The question addressed is at which biaxial strain in its plane the electron affinity of Bi2Te3 (single layer) comes to 4.649 eV, within 0.010 eV. It is answered with PBE calculations in GPAW 26.7.0. Runs are restricted to -1, -0.5, 0, +0.5 and +1 %.

At 0 %, a value of 4.502 eV is obtained in the first run. A second run at -0.5 % is needed, because the first value is too low and one run gives no direction. It yields 4.430 eV. The last two runs, joined by a straight line, point to about +1.02 %. The nearest setting that can be used is +1 %, where 4.643 eV is found. The search is concluded after three runs. The setting +1 % gives 4.643 eV, which meets the target of 4.649 eV.